We're looking through 11 crystals of three elements for a density of 8.9 g/cm³, with a tolerance of 0.2 g/cm³. The density of each candidate is calculated with rev-vdW-DF2 in VASP 6.6.1 as we go. For every candidate, we already know the mean atomic mass, listed here:

| candidate | mean atomic mass (u) |
|---|---|
| Cd4SeS3 (P4/mmm) | 78.10 |
| ZrHfSe4 (P-3m1) | 97.60 |
| Si3GeC2 (P6_3mc) | 30.15 |
| SnPS3 (C2/m) | 49.17 |
| ZnSnN2 (Pna2_1) | 53.03 |
| NiWO4 (Cmmm) | 51.09 |
| NaAlSi (P4/nmm) | 26.02 |
| In2ICl (Amm2) | 98.00 |
| Mg3I5Cl (P31m) | 82.54 |
| HfWTe4 (P3m1) | 145.46 |
| CrSb2F12 (P-1) | 34.90 |

Going by earlier results for crystals of three elements, those whose mean atomic mass is higher mostly have a density that is higher. That steers the next pick.

First up is ZrHfSe4, at 6.5 g/cm³. This undershoots. The search turns to HfWTe4, whose mean atomic mass is higher at 145.46 u. The result is 8.8 g/cm³. So the search is over, since this crystal is the one being looked for.